A crystal with a mean nearest-neighbour distance of 2.429 Å, within 0.030 Å, is sought among 11 crystals that contain aluminium. One candidate at a time is calculated with MACE-MPA-0 in MACE 0.3.16. The candidates and their known mean atomic masses are listed below.

\begin{tabular}{lr}
\hline
candidate & mean atomic mass (u) \\
\hline
AlGaPt (half-Heusler) & 97.26 \\
Al2Co3Ag3 (Fmmm) & 69.30 \\
LuZr2AlO7 (Imma) & 45.13 \\
Al6NiAg3 (P-3m1) & 54.42 \\
Al2GaN3 (Immm) & 27.62 \\
Al3B2Sb4As (Imm2) & 66.45 \\
Al4Sb3N (P-43m) & 60.90 \\
MgAl2O4 (R3m) & 20.32 \\
AlGa4BN6 (P3m1) & 33.39 \\
BaLaTiAlO6 (F-43m) & 44.71 \\
Ta3AlC4 (Cmmm) & 77.23 \\
\hline
\end{tabular}

We rely on a trend found in earlier results for crystals that contain aluminium. A higher mean atomic mass there mostly comes with a larger mean nearest-neighbour distance. This trend informs which candidate to try.

For LuZr2AlO7, the first candidate, the mean nearest-neighbour distance is 2.083 Å.

This result is too low, so the next candidate should have a higher mean atomic mass. It is Al2Co3Ag3, with a mean atomic mass of 69.30 u, and gives 2.696 Å.

A straight line through the last two results puts the target at a mean atomic mass of about 58.77 u. Of the remaining candidates, Al4Sb3N comes nearest, with 60.90 u. It gives 2.244 Å.

The last two results, joined by a straight line, point to a mean atomic mass of about 64.34 u. Al3B2Sb4As is nearest among those left (66.45 u) and gives 2.428 Å.

The result agrees with the target of 2.429 Å within the tolerance. This crystal is the one looked for.